Which of the crystals of three elements came closest to the wanted bulk modulus

In this example we had 15 crystals of three elements and wanted to find one with a bulk modulus of 175.65 GPa, within 9.00 GPa. We calculated the bulk modulus with PET-OMAD-S in UPET, one candidate at a time. Before starting, we collected the volume per atom of every candidate from earlier calculations, as shown in the following table.

| candidate | volume per atom (Å³) |
|---|---|
| YZrN2 (R-3m) | 12.815 |
| MgTl2C2 (P-3m1) | 16.527 |
| In4P3N (P-43m) | 22.599 |
| Zr3Hf4N7 (R-3m) | 11.550 |
| VMoC2 (R-3m) | 9.464 |
| ZrPtGe (half-Heusler) | 19.223 |
| ZrPdGe (half-Heusler) | 18.835 |
| MgZnTe2 (P3m1) | 30.615 |
| Mg3CdTe4 (P-43m) | 33.545 |
| Li2InAg (F-43m) | 17.047 |
| BeCd2Se3 (P3m1) | 24.216 |
| Sc6As2S (C2/m) | 19.717 |
| LuScN2 (C2/m) | 11.916 |
| W3MoSi8 (Cmmm) | 13.351 |
| HfTaN (P4/nmm) | 14.149 |

Our choice was guided by earlier results for crystals of three elements. In those, a larger volume per atom had mostly come with a lower bulk modulus.

Our first calculation was for In4P3N, which gave 76.54 GPa. We were below the target. Following the rule of thumb, we tried W3MoSi8, whose volume per atom of 13.351 Å³ is smaller. The result was 212.07 GPa. From a linear estimate through the last two points, the target lay near a volume per atom of 15.836 Å³. The nearest candidate left was MgTl2C2, with 16.527 Å³. Its result was 62.41 GPa. A straight line through the last two results gave about 14.124 Å³ for the volume per atom we needed. The closest candidate still available was HfTaN, at 14.149 Å³, and it gave 180.11 GPa. Its result fell within the tolerance of the target, and we ended the search after four runs.